## Sifting through crystals that contain aluminium for a given formation energy

Which of 11 crystals that contain aluminium has a formation energy of -0.686 eV/atom, within 0.020 eV/atom? Calculations with PET-OMat-S in UPET 0.3.1, one candidate at a time, can find out. Previous calculations supply the volume per atom for all of the candidates, collected here.

```
candidate     structure  volume per atom (Å³)
Al2GaAsN2          P2_1                14.180
YAlGa2N4           C2/m                11.124
Al3GaSb2As2        Amm2                26.793
Sc3AlC            Pm-3m                18.362
Sc2Al3Fe           R-3m                16.908
Al2In4P3N3         P3m1                19.049
Al6Co2Ni3Cu        Pmm2                12.062
Al3In2Sb3As2         Cm                29.530
AlCu          CsCl type                13.178
Al4CuRh          P4/mmm                16.731
Al6Sb3AsP2         Pmm2                25.631
```

Among crystals that contain aluminium, a larger volume per atom has mostly gone together with a higher formation energy in earlier results, and that pattern guides the search. The first candidate is Al6Co2Ni3Cu, and its formation energy comes out as -0.566 eV/atom. Too high, then. Next is YAlGa2N4, whose volume per atom of 11.124 Å³ is smaller, and it yields -0.679 eV/atom. This crystal fits, and the search ends here.